For Ru (hcp), the goal is a density of 12.557 g/cm³, with a tolerance of 0.030 g/cm³. The setting to vary is the biaxial strain in the (0001) plane, and each run is a PET-OMat-S calculation in UPET. The available runs cover -3, -2, -1 and 0 % and nothing in between.

The search opens at 0 %, where the result is 12.188 g/cm³.

It is known that stretching a crystal usually lowers its density. With the current value too low, the search moves to -2 % and obtains 12.566 g/cm³. With the target reached within the tolerance, no further runs are needed. In total the search took two runs.